This section searches for the biaxial strain in the (001) plane at which InCu7O4 (C2/m) has a minimum direct gap of 0.653 eV, within 0.007 eV. The runs use PBE in Quantum ESPRESSO. No values are stored for settings other than -1, -0.5, 0, +0.5 and +1 %.

At 0 %, the starting run gives 0.672 eV. The value is above the target. With only one run, the direction is not yet known, so -1 % is tried next and gives 0.589 eV.

Since the results at -1 % and 0 % bracket the target, -0.5 % is tried next and gives 0.636 eV. Although the target of 0.653 eV lies between the results for -0.5 % and 0 %, no available setting reaches it within the tolerance. These two settings are neighbours. The closest result belongs to -0.5 %, at 0.636 eV, and interpolating linearly gives about -0.26 % for the target.